# Selecting among crystals that contain cadmium by elastic constant C11

The task is to find a crystal with an elastic constant C11 of 57.67 GPa, within 7.00 GPa, among 12 crystals that contain cadmium. Each candidate is calculated separately with MACE-MPA-0 in MACE 0.3.16.

Previous calculations supply the formation energy for all candidates. They are listed below.

| candidate | formation energy (eV/atom) |
|---|---|
| EuZnCdP2 (P3m1) | -0.66 |
| In4CdAs4Te (R3m) | -0.27 |
| Hf2ZnCdO6 (R3) | -2.71 |
| In2CdGeSb4 (I-42m) | -0.04 |
| MgAlGa3CdSe8 (R3m) | -0.64 |
| Mg2ZnCdO4 (P4/mmm) | -1.96 |
| Mg3CdO4 (P-4m2) | -2.33 |
| Mg2Cd4Se3S3 (P3m1) | -0.86 |
| Cd6Mo (Fm-3m) | 0.18 |
| CdCo6Ge6 (P6/mmm) | -0.10 |
| CaAlCd (P-62m) | -0.25 |
| Zn3CdO4 (P4/mmm) | -1.30 |

Among crystals that contain cadmium, a higher formation energy has in earlier results mostly gone together with a lower elastic constant C11. The search draws on this tendency.

1. Starting with In4CdAs4Te, we obtain 77.45 GPa.
2. The next candidate, In2CdGeSb4, has a higher formation energy of -0.04 eV/atom, since the last result was too high. It gives 57.74 GPa.

The result falls within the tolerance around the target. This crystal is therefore the one looked for, found after two runs.